### Finding a crystal with a set density among crystals of three elements

The question is which of 12 crystals of three elements reaches a density of 5.325 g/cm³, within 0.200 g/cm³. We answer it by calculating one candidate after the other with LDA in SIESTA.

The following table gives the mean atomic mass of all candidates, known before the search begins.

```
candidate,structure,mean atomic mass (u)
Ti5Al6Rh,P4/mmm,42.01
Sc2AlN3,P2_1/m,26.49
TiPdSi2,P2_1/m,52.61
MgSn3O4,Pmm2,55.55
TaSiC2,Pmm2,58.26
SrAg2Si2,I4/mmm,71.91
Ta2NbGe6,C222,98.95
ZnSnO3,R32,46.42
Mg8SiGe3,Pm-3m,36.70
InIrP,half-Heusler,112.67
Ta5NbW6,Cm,175.06
ZrCoSb,half-Heusler,90.64
```

Among crystals of three elements, a higher mean atomic mass has mostly gone together with a higher density in earlier results, and this guides our choice.

Our first candidate, SrAg2Si2, has a density of 6.241 g/cm³. The value lies above the target. Moving to a lower mean atomic mass, we calculate TaSiC2, whose mean atomic mass is 58.26 u, and get 8.610 g/cm³. For TaSiC2, the result went the wrong way despite the rule of thumb. Clearly the mean atomic mass does not decide everything, and the search goes on. Since we are above the target, we choose a crystal with a lower mean atomic mass. Sc2AlN3, at 26.49 u, gives 4.386 g/cm³. Joining the last two results by a straight line, we expect the target at a mean atomic mass near 33.55 u. The closest remaining candidate is Mg8SiGe3 (36.70 u), which gives 2.897 g/cm³. Contrary to the rule of thumb, Mg8SiGe3 took us further from the target. The mean atomic mass is evidently not the only factor, so we carry on. We fall short of the target, so the next candidate is MgSn3O4, with a higher mean atomic mass of 55.55 u. Its result is 5.460 g/cm³. This value is within the tolerance, so this crystal is the one we wanted.